This search looks for a shear modulus of 107.68 GPa, within 3.00 GPa, among 10 crystals of three elements. Each candidate is calculated in turn, using PET-OMat-S in UPET 0.3.1. Below is the volume per atom for each candidate. These values come from earlier calculations.

```
candidate          volume per atom (Å³)
Hf5TiTe6 (P-62m)                  23.28
TaFeRu2 (Heusler)                 14.72
PbSnS3 (R3m)                      27.50
Ti2CoCu (Pm)                      13.74
TiNb2Co9 (Cmmm)                   11.87
Co2NiCu (P3m1)                    11.05
YNbPd (I4mm)                      20.89
VPdSi2 (Pmc2_1)                   14.44
Ti2NbN3 (P-3m1)                   10.08
TiMoSe2 (P-3m1)                   16.93
```

The search relies on a rule for crystals of three elements. From earlier results, those with a larger volume per atom mostly show a lower shear modulus.

The search begins with YNbPd, which gives 37.18 GPa. The result is below the target. Next is Ti2NbN3, whose volume per atom is smaller, at 10.08 Å³. It gives 129.78 GPa. Linear estimate: a volume per atom of about 12.66 Å³. Nearest remaining candidate: TiNb2Co9 (11.87 Å³). Result: 106.46 GPa. The search is complete. This is the crystal it was looking for.